## Finding a crystal with a target formation energy among crystals of four elements

We look for a crystal among 8 crystals of four elements with a formation energy of -1.9814 eV/atom, to within 0.1000 eV/atom. Each candidate is calculated separately, using r2SCAN in VASP.

Earlier calculations have already provided the volume per atom of these candidates. They are listed here.

| candidate | structure | volume per atom (Å³) |
|---|---|---|
| SrTi2SnO6 | Fm-3m | 12.0 |
| Cs2Ag4BrCl5 | Amm2 | 31.4 |
| HfCd4SiO8 | P2/m | 12.0 |
| ZrHfZn2O6 | Fm-3m | 13.4 |
| Sc3Ga3WO12 | R3 | 10.9 |
| CuAg2AsS4 | Ama2 | 20.7 |
| Na3Li2ReO6 | C2 | 10.6 |
| NbPtIrW5 | Pmm2 | 15.9 |

To choose the next candidate, the workflow relies on earlier results for crystals of four elements: in these, a larger volume per atom mostly comes with a higher formation energy.

For the first candidate, NbPtIrW5, the calculation gives -0.0620 eV/atom. The target lies below this result, so the search continues with Na3Li2ReO6, which has a smaller volume per atom of 10.6 Å³. It yields -1.9862 eV/atom. Its result is within the tolerance, so the search stops here with this crystal as the answer.